At which pressure does the lattice parameter c of BaSrSeO (P4/mmm) come to 6.19 Å, within 0.01 Å? This is found out here by a series of calculations with MS2, carried out in VASP. It should be kept in mind that runs are possible at 0, 2, 4 and 6 GPa and at no other settings.

A value of 6.28 Å is found in the first run, which is made at 0 GPa.

A value that is too high has been obtained. As pressure usually shortens the lattice parameters, the next run is made at 2 GPa. This run yields 6.19 Å.

The result is close enough to the target, 6.19 Å, and no further runs are needed. In total, two runs were made.